### How the pressure sets the band gap of ScAl2Ga3N6 (P3m1)

At what pressure does the band gap of ScAl2Ga3N6 (P3m1) reach 2.62 eV, to within 0.01 eV? Calculations with PBE in CP2K answer the question. The choice is limited, as the calculations can be carried out only at 0, 2, 4 and 8 GPa.

The opening run is made at 0 GPa and returns 2.46 eV. The search began at an extreme setting, and the result came out too low. That leaves settings on one side only. Trying 4 GPa next gives 2.62 eV. That is within the tolerance, so the search stops here.